## Following the minimum direct gap of AlGa6SbAs6 (Cm) as the biaxial strain in the (001) plane changes, up to the target value

Here the task is to find which biaxial strain in the (001) plane gives AlGa6SbAs6 (Cm) a minimum direct gap of 1.04 eV, within 0.01 eV, and HSE06@PBE calculations in GPAW 26.7.0 do the work. All crystal structures had been relaxed with PBEsol before these calculations were run. Now, runs can be done at -1.6, -0.8, 0, +0.8 and +1.6 %, but not at any other setting.

We start at 0 %, which gives 1.00 eV.

We're too low, and we need a second point to see the trend, so we run at -0.8 %. The result is 1.04 eV. That is within the tolerance of the target, so the search stops here.